The aim of this series is to determine at which biaxial strain in the (010) plane the volume per atom of ZrTiSi4 (Pmmn) reaches 16.165 Å³, within 0.020 Å³. Calculations with SevenNet-0 in SevenNet are used to answer this. The available settings are limited to 0, +1, +2 and +3 %, and calculations at intermediate values are not possible.

The initial run was made at 0 % and produced 15.698 Å³. Because stretching a crystal usually gives it more volume, a value that is too low indicates which side of the range to pursue. The run at +1 % was chosen on that basis and yields 15.857 Å³.

A straight line through the last two runs reaches the target at about +2.9 %. The nearest available setting is +3 %, which gave 16.170 Å³. The tolerance is met, and the search is accordingly closed.

All of the runs discussed in this section are collected below in chronological order.

| strain (%) | volume per atom (Å³) |
|---|---|
| 0 | 15.698 |
| 1 | 15.857 |
| 3 | 16.170 |